# Finding the biaxial strain in the (0001) plane that gives HfMo5CN5 (P3m1) a chosen mean nearest-neighbour distance

At which biaxial strain in the (0001) plane does the mean nearest-neighbour distance of HfMo5CN5 (P3m1) equal 2.171 Å, within 0.001 Å? Calculations with PET-MAD-S 1.6 in UPET settle it. Only -2.25, -1.5, -0.75 and 0 % can be used. Other settings are not available for runs.

The opening run uses 0 %. It yields 2.186 Å. The value so far is too high. It is known that stretching a crystal usually moves its atoms apart. The next setting is therefore -0.75 %. It gives 2.181 Å.

A linear estimate from the last two runs points to about -2.25 %. The closest setting that can be used is -2.25 %. The result there is 2.171 Å. This lies within the tolerance. The search took three runs.